## Reaching a set minimum direct gap in WSnO5 (I4mm) by changing the pressure

For WSnO5 (I4mm), which pressure brings the minimum direct gap to 4.28 eV, within 0.02 eV? We calculate it with B3LYP, using VASP 6.6.1. Before these calculations, the structures had been relaxed with PBE. The available runs are at 0, 1.5, 3 and 6 GPa only.

Run one, at 6 GPa: 4.39 eV. The first run used an end of the available range and gave a value above the target. Only settings on one side remain, so 3 GPa is run next. It gives 4.28 eV. That lands within the tolerance around the target 4.28 eV, and we stop.